Goal: find the biaxial strain in the (0001) plane that brings the density of Cs6Cl4O (R-3c) to 3.44 g/cm³, give or take 0.01 g/cm³. Method: MACE-MPA-0, code: MACE. The setup allows runs at -2, -1, 0, +1 and +2 % and at nothing in between.

Starting point: -1 %, which gives 3.59 g/cm³. The current result is too high. It helps to recall that stretching a crystal usually lowers its density. Following that, we moved to 0 %, with a result of 3.54 g/cm³.

The linear estimate from the two latest results is about +2.0 %. At +2 %, the nearest available setting, the result is 3.44 g/cm³. The result lies within the tolerance, and we stop the search at this point.

To keep the record complete, every run described above appears in the table below, earliest first.

| strain (%) | density (g/cm³) |
|---|---|
| -1 | 3.59 |
| 0 | 3.54 |
| 2 | 3.44 |